The volume per atom of crystals of space group C2/m and the search for a target value

The aim is to find which of 13 crystals of space group C2/m has a volume per atom of 19.4 Å³, within 0.6 Å³. The volume per atom is calculated for one candidate at a time, with PBE in VASP. For all candidates, the mean atomic mass is known in advance. It is listed in the following table.

```
candidate	mean atomic mass (u)
ZrTa2N3	82.5
Al3Co2Cu	43.7
YSc4AlN6	31.6
CaTiPd4P4	63.8
Mg4Zn9Cr	52.7
Tb2CoSi2	86.6
MgZn2Hg2O5	63.6
TlBiSeS	131.1
Sr2TaGaO6	52.2
Fe3Ni2Pt	80.0
Y3Sc4N7	38.9
Hf4CuAu	162.4
SnPb5Se2S4	120.1
```

Among crystals of space group C2/m, a higher mean atomic mass mostly goes with a larger volume per atom, as earlier results show. The search uses this to choose the next candidate. YSc4AlN6 is calculated first. The result is 11.7 Å³. A result that is too low calls for a higher mean atomic mass. The candidate ZrTa2N3 has 82.5 u. It yields 11.2 Å³. The rule of thumb fails for ZrTa2N3, whose result moved away from the target. The mean atomic mass does not determine everything. Being below the target, this calls for a candidate with a higher mean atomic mass. SnPb5Se2S4, at 120.1 u, gives 27.7 Å³. A straight line through the last two results puts the target at a mean atomic mass of about 101.2 u. Of the crystals left, Tb2CoSi2 comes nearest (86.6 u) and gives 19.0 Å³. The target is reached with Tb2CoSi2, which gives 19.0 Å³, after four runs.